I wanted to find, among 13 films that contain arsenic, one with an ionisation energy of 5.23 eV give or take 0.04 eV. Each candidate was calculated in turn with r2SCAN in VASP. I took the crystal structures from an earlier relaxation with PBE and did not relax them again. Earlier calculations give the band gap of each candidate, listed in the table below.

```
candidate,crystal structure,film,band gap (eV)
InAs(110),zinc blende,10.9 Å,0.87
In5As3P2(11-20),R3m,6.5 Å,0.85
AlGa2SbAs2(010),Cm,8.4 Å,1.22
GaAs(110),–,"10 Å, As at the surface",1.13
AlAs(110),zinc blende,12.2 Å,1.36
BaRu2As2(101),I4/mmm,4.0 Å,0.17
Al10Ga5Sb6As9(100),–,"10 Å, Sb at the surface",0.61
Mg2As2O7(110),C2/m,5.2 Å,3.76
AlIn2AsP2(100),Imm2,6.2 Å,0.94
AlGa4As5(11-20),R3m,4.1 Å,1.94
Al4InAs2P3(010),Cm,8.0 Å,1.64
Ga5As2P3(100),I-4m2,7.9 Å,1.40
Ga3As2N(100),Imm2,5.7 Å,1.01
```

Among films that contain arsenic, a larger band gap has mostly gone with a higher ionisation energy in earlier results. I relied on that when picking candidates.

The first run, on Al10Ga5Sb6As9(100), gives 4.88 eV. That is too low. The next candidate has a larger band gap. It is AlIn2AsP2(100), at 0.94 eV, and it gives 5.57 eV. A straight line through the last two results puts the target at a band gap of about 0.78 eV. Of the candidates left, In5As3P2(11-20) comes nearest with 0.85 eV, and it gives 5.25 eV. This is the one, and the search ends here.